Aim of this experiment: find, among 8 crystals that contain selenium, one with a density of 10.78 g/cm³ (tolerance 0.20 g/cm³). Method: PBEsol+D3(BJ) in GPAW 26.7.0, one candidate after the other. We already know the mean atomic mass of all candidates, as listed here.

| candidate | structure | mean atomic mass (u) |
|---|---|---|
| TiSe | P4/nmm | 63.4 |
| ZrSe2 | CdI2 type | 83.1 |
| WSeS | P-3m1 | 98.3 |
| MgSe | rock salt | 51.6 |
| CdSe | wurtzite | 95.7 |
| SnSeS | P3m1 | 76.6 |
| SnSe | rock salt | 98.8 |
| PtTeSe | P3m1 | 133.9 |

To guide the choice, we rely on a trend seen in earlier results for crystals that contain selenium: where the mean atomic mass is higher, the density is mostly higher as well.

1. For TiSe, the first candidate, the density is 5.39 g/cm³.
2. We are below the target and go to a higher mean atomic mass: the calculation for PtTeSe, with a mean atomic mass of 133.9 u, yields 10.72 g/cm³.

That meets the target of 10.78 g/cm³, so the search stops with this crystal.